Using BLYP in Quantum ESPRESSO 7.5, we looked for the pressure at which the mean nearest-neighbour distance of Al2O3 (R-3c) equals 1.874 Å to within 0.001 Å. The calculations can only be carried out at 0, 2, 4 and 6 GPa, so the answer has to come from among these settings.

Starting from 0 GPa, the result is 1.887 Å.
Our current value is too high. Physics points the way here: pressure usually brings the atoms closer together. Following that, we moved to 2 GPa and obtained 1.881 Å.
A linear estimate based on the last two runs suggests about 4.3 GPa, so the next run is at 4 GPa, which comes out at 1.876 Å.
That moved in the right direction without reaching the target, so we continue to 6 GPa and get 1.871 Å.
We have to stop here without a match. The settings 4 GPa and 6 GPa sit next to each other, and their results bracket the target of 1.874 Å, but both miss it by more than the tolerance allows. The better one is 4 GPa, at 1.876 Å, and a straight line between them crosses the target near 4.8 GPa.